**Matching a desired density of states near the Fermi level within a set of crystals of space group Pm that contain germanium**

Which of 12 crystals of space group Pm that contain germanium reaches a density of states near the Fermi level of 0.594 states/eV per atom, within 0.020 states/eV per atom? To answer this, I computed the density of states near the Fermi level of one candidate at a time with PBE in VASP. All calculations start from structures that I relaxed previously with PBEsol.

For all candidates the mean atomic mass is available beforehand. I list it in the following table.

| candidate | mean atomic mass (u) |
|---|---|
| Ni3IrSi3Ge | 65.65 |
| HfTaSiGe | 115.04 |
| PdRu3Si3Ge | 70.81 |
| Ti3NbSi3Ge | 49.17 |
| Ti3TaSi3Ge | 60.18 |
| Ti3VSi3Ge | 43.93 |
| Ge3Sn4Pb | 112.49 |
| CoNi2PdGe4 | 71.66 |
| HfTiSiGe | 81.77 |
| Ru4Si3Ge | 70.15 |
| Co3PdSi3Ge | 55.01 |
| PdIr3Si3Ge | 105.00 |

Among crystals of space group Pm that contain germanium, a higher mean atomic mass has in earlier calculations mostly gone together with a lower density of states near the Fermi level, and I relied on this to choose the next candidate. I began with PdIr3Si3Ge and found a density of states near the Fermi level of 0.234 states/eV per atom. The result lies below the target, which calls for a lower mean atomic mass. I took Co3PdSi3Ge, at 55.01 u, and its calculation gave 0.345 states/eV per atom. This is too low, so I turned to a crystal with a lower mean atomic mass: Ti3VSi3Ge, whose mean atomic mass is 43.93 u. It gave 0.626 states/eV per atom. A linear estimate from the last two results places the target near a mean atomic mass of 45.19 u. The nearest remaining candidate is Ti3NbSi3Ge, with 49.17 u, which gave 0.584 states/eV per atom. This crystal is therefore the one I was looking for.